Search among 15 crystals that contain hafnium for a mean nearest-neighbour distance of 2.262 Å, within 0.030 Å. Method: PBEsol in Quantum ESPRESSO, one candidate per run. Candidates and their known mean atomic mass:

```
candidate,structure,mean atomic mass (u)
Ba4HfTi2SnO12,I4/mmm,57
HfTi,CsCl type,113
HfNbPb2O6,P4/mmm,78
HfZnO3,R3c,58
Hf2Ti3NbN6,C2/m,56
ZrHfO4,I4_1md,56
Hf3TiSi4,Cmmm,87
SrHfSb2S2,P4mm,96
Zr2Hf2VN5,R-3m,66
Hf3C2N,I4/mmm,96
Zr2Hf3C5,Immm,78
HfTa3CN3,Pm-3m,97
HfTiN,Cmmm,80
Hf2Nb3C5,R-3m,70
SrZrHfPbO6,F-43m,66
```

The choice relies on earlier results for crystals that contain hafnium: where the mean atomic mass is higher, the mean nearest-neighbour distance is mostly larger.

Candidate 1, HfTi: mean nearest-neighbour distance 2.906 Å. Above target. Zr2Hf2VN5, whose mean atomic mass is lower at 66 u, gives 2.203 Å. Linear estimate: target at mean atomic mass ≈ 70 u. The closest remaining candidate, Hf2Nb3C5 at 70 u, gives 2.244 Å. With a target of 2.262 Å, this crystal meets the criterion, and no further crystals are needed.